Films that contain aluminium: picking a crystal with the desired electron affinity

The question is which of these 12 films that contain aluminium has an electron affinity of 4.97 eV, within 0.10 eV. The electron affinity is calculated with LDA in CP2K 2026.2, one candidate at a time. All geometries come from an earlier relaxation with r2SCAN.

Earlier calculations already provide the band gap of all candidates:

| candidate | crystal structure | film | band gap (eV) |
|---|---|---|---|
| Al4As3P(010) | Cm | 4.0 Å | 2.043 |
| AlGaAsP(11-20) | P3m1 | 7.9 Å | 1.630 |
| Sc4AlInN6(010) | C2/m | 9.4 Å | 1.018 |
| AlGaInAs3(10-10) | P6_3mc | 7.1 Å | 0.926 |
| Al2AsN(010) | Cm | 8.9 Å | 0.482 |
| AlBN2(11-20) | P3m1 | 8.6 Å | 2.835 |
| Al2O3(11-20) | R3m | 9.1 Å | 3.323 |
| AlInO3(11-20) | R3m | 8.1 Å | 1.457 |
| Cs3AlF6(110) | Fm-3m | 9.8 Å | 4.769 |
| Al2Ga3InSb6(010) | Cm | 13.1 Å | 0.607 |
| AlGa2As3(11-20) | P3m1 | 6.0 Å | 0.306 |
| Al2GaInSbAs3(010) | Cm | 10.4 Å | 0.800 |

In earlier results for films that contain aluminium, the band gap and the electron affinity mostly move in opposite directions. A larger band gap therefore points to a smaller electron affinity, and that guides the choice.

1. First up is AlBN2(11-20). Its electron affinity comes out at 2.54 eV.
2. The result is below the target, so I moved to a crystal with a smaller band gap, namely AlGa2As3(11-20) at 0.306 eV. It gives 4.92 eV.

The value is acceptably close to 4.97 eV, which makes this crystal the answer.